The aim here is to find the pressure at which Cu5AuSn6 (P-3m1) has a volume per atom of 18.257 Å³, within 0.100 Å³, using PBEsol calculations in SIESTA 5.4.2. Only the settings 0, 2, 4 and 8 GPa are available for runs in this workflow.

At 0 GPa, the initial run yields 19.207 Å³.

At this point the result is too high. It is known that pressure lowers the volume per atom, so the search moves to 4 GPa, obtaining 18.493 Å³.

The step was not large enough. Going on to 8 GPa gives 17.907 Å³.

Between 4 GPa and 8 GPa, which are neighbours among the available settings, the result passes through 18.257 Å³ without either run landing within the tolerance. The closest result is 18.493 Å³, from 4 GPa. Interpolating linearly gives an estimate of about 5.6 GPa.